## Selecting a crystal by effective hole mass among crystals that contain silver

This search looks among 11 crystals that contain silver for an effective hole mass of 2.379 mₑ, within 0.020 mₑ, calculating one candidate at a time with HSE06 in the unnamed plane-wave code. The crystal structures had been relaxed with r2SCAN before these calculations.

For the candidates, earlier calculations provide the band gap listed here.

| candidate | structure | band gap (eV) |
|---|---|---|
| MgAg2SnS4 | I-42m | 1.6 |
| GaAgO2 | P3m1 | 2.0 |
| Cu3AgGe4P4S4 | R3m | 0.5 |
| TlAgTe | P4/nmm | 1.0 |
| Cu2AgPSe4 | I-42m | 1.2 |
| MgAg2SnSe4 | I-42m | 1.0 |
| TlAgTe | Cmcm | 0.8 |
| CdAg2SiSe4 | I-42m | 1.4 |
| BeAg2SnSe4 | I-4 | 1.4 |
| ZnAg2GeTe4 | I-4 | 0.9 |
| CdAg2GeSe4 | I-42m | 0.8 |

Guiding the choice here is a trend from earlier results for crystals that contain silver, in which a larger band gap mostly comes with a larger effective hole mass.

First, TlAgTe (P4/nmm) is calculated, giving 0.407 mₑ. GaAgO2 follows, as its band gap of 2.0 eV is larger and the last result was too low. The result is 2.382 mₑ. At 2.382 mₑ, GaAgO2 meets the target. In total, two runs were made.